### Searching among crystals that contain lutetium for a given volume per atom

Which of 16 crystals that contain lutetium has a volume per atom of 12.8 Å³, within 0.6 Å³? To answer this, we calculate the volume per atom of one candidate after another with PET-MAD-S 1.6 in UPET.

The mean atomic mass of each candidate is already known and is listed below.

```
candidate          mean atomic mass (u)
RbLuS2 (R-3m)                     81.14
LuH3O3 (P6_3)                     32.28
Lu2ScCd9 (P-3m1)                 117.22
LuScAs2O8 (I-4m2)                 41.48
LaLuV2O8 (I-4m2)                  45.31
LuScAsP (I-4m2)                   81.46
LuScF6 (P2/m)                     41.74
LuIn2Si (P4/mmm)                 108.17
LiLu (CsCl type)                  90.95
BaLu2Ti (P-6m2)                  133.78
Lu3Ru2 (P6_3/m)                  145.41
Lu4Cu4Se7S (Imm2)                 96.18
Lu3InN4 (Cmmm)                    86.97
Lu2Mg (R32)                      124.75
NaLuSeS (I4_1md)                  77.25
LuAl8Cu4 (I4/mmm)                 49.62
```

Earlier results for crystals that contain lutetium show that those with a higher mean atomic mass mostly have a larger volume per atom as well. This guides the choice of the next candidate. The search starts at LuIn2Si, whose calculated volume per atom is 21.3 Å³. The value lies above the target, which points to a crystal with a lower mean atomic mass. For LuAl8Cu4, with 49.62 u, the result is 14.7 Å³. A linear estimate from the last two results places the target near a mean atomic mass of 32.76 u. The closest remaining candidate is LuH3O3, with 32.28 u. It yields 8.1 Å³. Joining the last two results by a straight line, we expect the target at a mean atomic mass of roughly 44.63 u. Among the candidates left, LaLuV2O8 (45.31 u) is nearest, and its result is 13.9 Å³. The last two results suggest, on a straight line, a mean atomic mass of about 42.84 u. We therefore calculate LuScF6, whose mean atomic mass of 41.74 u is the closest remaining, and obtain 12.8 Å³. This meets the requirement, and the search is complete after five runs.